Searching films that contain tungsten for a target density of states near the Fermi level

Using PBE in VASP, the density of states near the Fermi level was computed candidate by candidate to find, among 15 films that contain tungsten, one at 1.03 states/eV per atom within 0.03 states/eV per atom. For each candidate, the mean nearest-neighbour distance had been obtained in earlier calculations. These values are shown below.

| candidate | crystal structure | film | mean nearest-neighbour distance (Å) |
|---|---|---|---|
| Pt3W(100) | I4/mmm | 7.8 Å | 2.649 |
| Ni4W(001) | I4/m | 7.1 Å | 2.457 |
| NbW2Mo2(100) | C2/m | 19.6 Å | 2.690 |
| Nb3W3Se2O10(100) | – | 11 Å, Se at the surface | 2.074 |
| VWCN(11-20) | R3m | 9.1 Å | 1.988 |
| WMoN2(11-20) | P3m1 | 8.8 Å | 1.995 |
| VW2Si4Ge2(010) | Fmmm | 15.9 Å | 2.584 |
| AgW2(11-20) | CdI2 type | 11.6 Å | 2.664 |
| AlWCN(11-20) | P3m1 | 7.8 Å | 1.928 |
| Ta2W(110) | P4/mmm | 4.6 Å | 2.663 |
| CoWP(010) | Pnma | 3.8 Å | 2.299 |
| W3Mo2(010) | Fmmm | 6.8 Å | 2.691 |
| WSi2(001) | I4/mmm | 7.8 Å | 2.565 |
| ZrHfWN3(010) | Imm2 | 6.7 Å | 2.175 |
| TaWMo(110) | Fmm2 | 3.9 Å | 2.519 |

Candidates were chosen according to earlier findings for films that contain tungsten, in which a larger mean nearest-neighbour distance mostly accompanied a higher density of states near the Fermi level.

For TaWMo(110), calculated first, the density of states near the Fermi level came out as 1.20 states/eV per atom. The result exceeded the target, so a candidate with a smaller mean nearest-neighbour distance was calculated next. For CoWP(010), with 2.299 Å, the result was 1.04 states/eV per atom. The result met the target of 1.03 states/eV per atom within the tolerance, and this crystal was taken as the one sought.